# Finding the share of As replaced by P that gives AlAsO4 (P3_121) the wanted lattice parameter a

At which share of As replaced by P does the lattice parameter a of AlAsO4 (P3_121) reach 5.0843 Å, within 0.0040 Å? To answer this, we ran PBE calculations in VASP. We only have calculations at 0, 33.3, 66.7 and 100 %, so those are the settings to choose from.

Starting at 33.3 %, we get 5.1266 Å. The target is lower than that, but one point isn't enough to know which way to go. A run at 100 % gives 5.0612 Å. The last two points, joined by a straight line, hit the target at about 76 %. At 66.7 %, the nearest setting on offer, the result is 5.0840 Å. That result is within the tolerance, which ends the search.